Which of the crystals of space group P4/mmm had the minimum direct gap we wanted

The question was which of 13 crystals of space group P4/mmm had a minimum direct gap of 3.50 eV, within 0.10 eV. We calculated the minimum direct gap one candidate at a time, with PBE+D3 in CP2K. The structures we used had already been relaxed with PBEsol, a different method from the one used here.

We already had the mean atomic mass for each candidate, as the table below shows.

| candidate | mean atomic mass (u) |
|---|---|
| BaSrLi2H6 | 24.49 |
| CsKPb2Br6 | 106.58 |
| CsLiPb2Br6 | 103.37 |
| Mg2Cd2SO3 | 44.19 |
| BaSrLi2F6 | 35.28 |
| BaSrLi2Br6 | 71.83 |
| KLaSn2O6 | 51.14 |
| MgZnO2 | 30.42 |
| Al2GaInN4 | 36.82 |
| CsAgPb2Br6 | 113.46 |
| BaSrLi2Cl6 | 45.15 |
| CsNaPb2Br6 | 104.97 |
| Na2BrCl | 40.33 |

For crystals of space group P4/mmm, earlier results suggested that when the mean atomic mass was higher, the minimum direct gap was mostly smaller. That steered the choice.

1. We started with BaSrLi2F6, which gave 6.79 eV.
2. With the result above the target, we chose CsLiPb2Br6, which had a higher mean atomic mass at 103.37 u, and got 1.44 eV.
3. Going by a straight line through the two latest results, we wanted a mean atomic mass near 77.15 u. That pointed to BaSrLi2Br6, with 71.83 u, which gave 3.51 eV.

So this was the crystal we had been looking for.